**Screening of crystals that contain indium for a chosen value of the bulk modulus**

The aim is to find, among 13 crystals that contain indium, one with a bulk modulus of 58.8 GPa to within 3.0 GPa. I compute the bulk modulus for one candidate at a time using PBE in the unnamed code. I start from the volume per atom values of the candidates, known from earlier calculations and collected in the following table.

```
candidate   structure  volume per atom (Å³)
GaIn2SbAs2       P3m1                  29.8
InBSb2            R3m                  26.8
ScAlInN3           Cc                  13.5
GaIn2As2N        Imm2                  22.4
InAuSb2           R3m                  33.1
InAuSn2         P-3m1                  27.5
AlGaInAs3        P3m1                  25.5
AlInCu2Se4        I-4                  23.8
Al2GaInSb4      P-4m2                  31.6
Ga3InP4          P3m1                  22.2
NaSrInHg       P4/mmm                  30.1
Sc3InC          Pm-3m                  18.9
ScAlIn2O4       P-3m1                  13.5
```

I guide the selection by a trend seen in earlier results for crystals that contain indium: a larger volume per atom mostly comes with a lower bulk modulus.

A first calculation for NaSrInHg yields 23.4 GPa. Too low. A crystal with a smaller volume per atom comes next, namely AlInCu2Se4 at 23.8 Å³, which gives 58.1 GPa. This crystal matches the target of 58.8 GPa within the tolerance, so it is the one I was looking for. The search took two runs.